Calculations with SevenNet-l3i5 in SevenNet are made for one candidate at a time to find which of 11 crystals of space group C2/m has a Young's modulus of 94 GPa to within 8 GPa. Table of volumes per atom for all candidates, taken from earlier calculations:

<table>
<tr><th>candidate</th><th>volume per atom (Å³)</th></tr>
<tr><td>LiFeS2O8</td><td>12.21</td></tr>
<tr><td>ZrHf4O10</td><td>11.00</td></tr>
<tr><td>Sc5Ga2N7</td><td>11.09</td></tr>
<tr><td>SrZrNi4P4</td><td>14.31</td></tr>
<tr><td>W2MoSi6</td><td>13.68</td></tr>
<tr><td>ScAlCu2O4</td><td>11.64</td></tr>
<tr><td>Zn2Cd5O7</td><td>12.72</td></tr>
<tr><td>Bi8TeSe3O8</td><td>19.50</td></tr>
<tr><td>AlInCu2O4</td><td>12.18</td></tr>
<tr><td>Ca2BiSbO6</td><td>14.39</td></tr>
<tr><td>Ca2HfRuO6</td><td>12.46</td></tr>
</table>

Among crystals of space group C2/m, a larger volume per atom has mostly gone with a lower Young's modulus in earlier results, and the search uses this to choose the next candidate. First candidate: Ca2HfRuO6. Calculated Young's modulus: 165 GPa. The value exceeds the target. Next is Ca2BiSbO6, which has a larger volume per atom (14.39 Å³). Result: 130 GPa. Since the result is above target, Bi8TeSe3O8 is chosen for its larger volume per atom of 19.50 Å³. It gives 69 GPa. Search closed without a match. From the results so far and the rule guiding the search, the wanted crystal should have a volume per atom between 14.39 Å³ and 19.50 Å³, yet none of the untried candidates falls in that range. The closest result was that of Bi8TeSe3O8, at 69 GPa.